Which of the crystals of space group P-6m2 has the density I need

Goal: find which of 13 crystals of space group P-6m2 comes to a density of 9.392 g/cm³, within 0.300 g/cm³. I ran PW91 in Quantum ESPRESSO 7.5, one candidate after another. Known mean atomic mass of the candidates:

| candidate | mean atomic mass (u) |
|---|---|
| BaLiAs | 73.06 |
| TaNbC2 | 74.47 |
| CsSr2AsCl2 | 75.66 |
| Zr2WMoN4 | 64.78 |
| AlTl3 | 160.03 |
| Na6BiAs | 52.73 |
| BaLiP | 58.41 |
| ZrHfC2 | 73.43 |
| Na6BiSb | 58.59 |
| RuOs | 145.65 |
| ZrTaC2 | 74.05 |
| TaInS2 | 89.97 |
| Na6BiP | 47.24 |

I chose the next candidate using a trend from earlier results for crystals of space group P-6m2: where the mean atomic mass is higher, the density is mostly higher as well.

First candidate: TaNbC2, with 10.633 g/cm³. To bring the value down I chose Zr2WMoN4, with a lower mean atomic mass (64.78 u). It gives 8.323 g/cm³. From a linear estimate over the last two runs, the mean atomic mass should be about 69.26 u. The closest remaining candidate is BaLiAs at 73.06 u, which gives 4.455 g/cm³. For BaLiAs the value went the wrong way despite its mean atomic mass. The rule of thumb does not hold every time, and I carried on. To bring the value up I chose ZrTaC2, with a higher mean atomic mass (74.05 u). It gives 10.219 g/cm³. Since the result is above the target, I picked ZrHfC2, with a lower mean atomic mass of 73.43 u. Its result is 9.527 g/cm³. This crystal is the match, and the search is finished after five runs.